# Candidate crystals of space group Fd-3m for a prescribed shear modulus

The search covers 9 crystals of space group Fd-3m. The target is a shear modulus of 58.94 GPa with a tolerance of 5.00 GPa, and each candidate is calculated singly with PBEsol in VASP. For each candidate, earlier calculations provide the mean nearest-neighbour distance. They are summarised below.

| candidate | mean nearest-neighbour distance (Å) |
|---|---|
| WS2 | 2.41 |
| AgPO3 | 1.85 |
| Zr3N4 | 2.12 |
| VW | 2.65 |
| LiAl | 2.74 |
| Si3N4 | 1.81 |
| Sn3N4 | 2.12 |
| Ge3N4 | 1.92 |
| LiZn | 2.62 |

Earlier work on crystals of space group Fd-3m links the mean nearest-neighbour distance to the shear modulus inversely. Where the mean nearest-neighbour distance is larger, the shear modulus mostly falls. This guides the selection.

1. For the first candidate, Zr3N4, the shear modulus is 84.22 GPa.
2. This result is too high. A crystal with a larger mean nearest-neighbour distance is taken next. This is WS2, with a mean nearest-neighbour distance of 2.41 Å, and it gives 59.45 GPa.

This crystal meets the target of 58.94 GPa within the tolerance. Two runs were needed in total.